Finding a crystal with a given ionisation energy among films with (11-20) faces

We searched 12 films with (11-20) faces for one with an ionisation energy of 5.650 eV, within 0.070 eV. Each candidate was calculated in turn with PBE+D3 in VASP 6.6.1. The crystal structures had been relaxed beforehand with PBEsol. Earlier calculations give the band gap of every candidate. These values are listed below.

| candidate | crystal structure | film | band gap (eV) |
|---|---|---|---|
| AlBP2(11-20) | R3m | 7.0 Å | 0.80 |
| Al3As2P(11-20) | P3m1 | 4.0 Å | 2.00 |
| CaSb2O6(11-20) | P-31m | 10.5 Å | 1.85 |
| AlGaPN(11-20) | P3m1 | 8.7 Å | 0.84 |
| ZnGeN2(11-20) | R3m | 9.5 Å | 0.30 |
| K5Br2Cl3(11-20) | R-3m | 9.0 Å | 4.13 |
| SrClF(11-20) | P6_3/mmc | 8.2 Å | 5.30 |
| GaInSbAs(11-20) | P3m1 | 8.6 Å | 1.00 |
| KCaCO3F(11-20) | P-6m2 | 12.7 Å | 4.06 |
| InAuTe2(11-20) | R3m | 9.1 Å | 0.77 |
| AlInS3(11-20) | R3c | 12.6 Å | 1.10 |
| Cd2HgSeS2(11-20) | P3m1 | 4.2 Å | 1.75 |

The choice of candidates followed a trend from earlier results for films with (11-20) faces. In these, the band gap and the ionisation energy mostly rise together.

The first calculation, for CaSb2O6(11-20), gives 7.175 eV. To lower the result, we chose ZnGeN2(11-20), whose band gap is smaller (0.30 eV). This gives 5.313 eV. A straight line through the last two results puts the target at a band gap of about 0.58 eV. Of the remaining candidates, InAuTe2(11-20) comes nearest (0.77 eV). It gives 4.987 eV. The result for InAuTe2(11-20) moved away from the target, against the rule of thumb. The band gap is not all that counts. To raise the result, we chose Cd2HgSeS2(11-20), whose band gap is larger (1.75 eV). This gives 5.673 eV. Its value matches 5.650 eV within the tolerance, so this crystal is the one we looked for.